The task is to find the share of Nb replaced by V at which Nb6CoRh (Pm-3) has a longitudinal speed of sound of 5.984 km/s, within 0.030 km/s, using PET-OMat-S calculations in UPET 0.3.1. The search is confined to 0, 16.7, 50, 83.3 and 100 %, as these are the only settings at which runs can be made.

To begin with, a calculation at 0 % yields 5.939 km/s. A shortfall at the very edge of the range tells us where not to look. The search therefore continues on the one remaining side with 16.7 %, which returns 6.002 km/s. That is within the tolerance, so the search ends after two runs.